**Choosing the pressure that gives CuAuIBr (Pmm2) a target lattice parameter b**

At which pressure does CuAuIBr (Pmm2) reach a lattice parameter b of 4.244 Å, within 0.009 Å? This is answered with PET-OMAD-S calculations in UPET 0.3.1. Only the settings 0, 1.5, 3, 4.5 and 6 GPa are available for calculation.

Run 1 is at 6 GPa and gives 4.062 Å. The last result was too low. The relevant physical fact is that pressure usually shortens the lattice parameters. Accordingly, 4.5 GPa was chosen next. This run gave 4.130 Å. Drawing a straight line through the last two runs gives about 2.0 GPa. At 1.5 GPa, the nearest available setting, the result is 4.216 Å. From a straight line through the last two results, the target lies at about 0.5 GPa. The next run is at 0 GPa and gives 4.261 Å. The results for 0 GPa and 1.5 GPa lie on either side of the target of 4.244 Å. These two settings are neighbours in the available set. Both results miss the tolerance. The nearer one belongs to 0 GPa and equals 4.261 Å. The target would be reached at about 0.6 GPa on a straight line between them.